**Selection of a crystal from crystals that contain sulfur by its maximum zone-centre phonon frequency without LO shift**

The question is which of 15 crystals that contain sulfur has a maximum zone-centre phonon frequency without LO shift of 376.56 cm⁻¹, within 10.00 cm⁻¹. The maximum zone-centre phonon frequency without LO shift is calculated with PET-OMAD-S in UPET 0.3.1, one candidate at a time.

Known values of the mean nearest-neighbour distance from earlier calculations are listed for all candidates.

| candidate | structure | mean nearest-neighbour distance (Å) |
|---|---|---|
| CdSnPbS3 | I4mm | 2.649 |
| CdPbS2 | R3m | 2.595 |
| SiS2 | I-42d | 2.141 |
| Mg3SeS2 | P3m1 | 2.464 |
| SnPb2Te2S | P-3m1 | 3.055 |
| Ge2SeS | P4/mmm | 2.727 |
| Zn2CdHg3Se3S3 | P31m | 2.440 |
| HgPbTeS | P4/mmm | 2.911 |
| GeSb2S4 | I-4m2 | 2.670 |
| HfSnS4 | I-4 | 2.392 |
| GePbSeS | R3m | 2.779 |
| MgPb2S3 | P-3m1 | 2.786 |
| AlInS3 | R-3 | 2.426 |
| PtSnS4 | P2/m | 2.403 |
| Ge4SeS7 | R3m | 2.418 |

Earlier results cover crystals that contain sulfur. Within this group, the maximum zone-centre phonon frequency without LO shift is mostly lower when the mean nearest-neighbour distance is larger. This trend guides the next choice.

The first candidate is Ge4SeS7. Its maximum zone-centre phonon frequency without LO shift comes out as 350.57 cm⁻¹. Too low. The next pick is HfSnS4, whose mean nearest-neighbour distance is smaller, at 2.392 Å. It gives 374.84 cm⁻¹. The condition is fulfilled by this crystal. No further candidates are examined.